### Screening crystals of space group Pnma that contain germanium for a target density

The density of 14 crystals of space group Pnma that contain germanium is calculated one by one with PET-MAD-S 1.6 (UPET) until one reaches 9.1 g/cm³ within 0.3 g/cm³. Table of candidates with mean atomic mass, known in advance:

```
candidate	mean atomic mass (u)
Ni2Ge	63.3
NiGe	65.7
MoSiGe	65.6
PdGe	89.5
Ba2Ge	115.8
PtGe	133.9
ZrNiGe	74.2
MoGe2	80.4
SrCaGe	66.8
TiNiGe	59.7
RhGe	87.8
HfNiGe	103.3
ZrGe	81.9
GeAs2S4	50.1
```

Guide for the search: in earlier results for crystals of space group Pnma that contain germanium, density mostly rises with mean atomic mass, a higher mean atomic mass going with a higher density.

Began with ZrGe, which gives 7.2 g/cm³. This is too low, so the next candidate has a higher mean atomic mass: HfNiGe, with 103.3 u. It gives 11.3 g/cm³. Linear estimate puts the mean atomic mass at about 91.8 u, so PdGe (89.5 u) is next. It gives 9.2 g/cm³. This crystal fits. No further candidates checked.